Tuning the volume per atom of BeGa2O4 (P2_1/m) by biaxial strain in the (001) plane

The biaxial strain in the (001) plane is sought at which the volume per atom of BeGa2O4 (P2_1/m) comes to 11.49 Å³, to within 0.02 Å³. Runs use r2SCAN with the unnamed plane-wave code. The entries for this crystal cover 0, +1.2, +2.4 and +3.6 % and no other settings.

The first run, at +1.2 %, gives 11.36 Å³.

The last result is too low. As stretching a crystal usually gives it more volume, the next candidate is +3.6 %, whose run gives 11.60 Å³.

A straight line through the last two runs reaches the target at about +2.5 %. The nearest available setting, +2.4 %, gives 11.48 Å³.

This is within the tolerance of the target, and the search ends after three runs.

The runs described above appear in the following table in order of execution.

| strain (%) | volume per atom (Å³) |
|---|---|
| 1.2 | 11.36 |
| 3.6 | 11.60 |
| 2.4 | 11.48 |